Runs with PBEsol in GPAW are used to find the thickness of a hydrogen-capped film with (010) faces at which SiGe (Ama2) reaches an electron affinity of 3.885 eV. A deviation of up to 0.020 eV is accepted. We can run at 5.5, 11.1, 16.6 and 22.2 Å. No other settings are possible.

We start at 11.1 Å. The result is 3.752 eV. This is too low. One run does not show which way to go. A second run at 22.2 Å gives 3.934 eV. The target is bracketed by the runs at 11.1 Å and 22.2 Å. We run at 16.6 Å in between and get 3.881 eV. This is close enough to the target of 3.885 eV. The search is complete.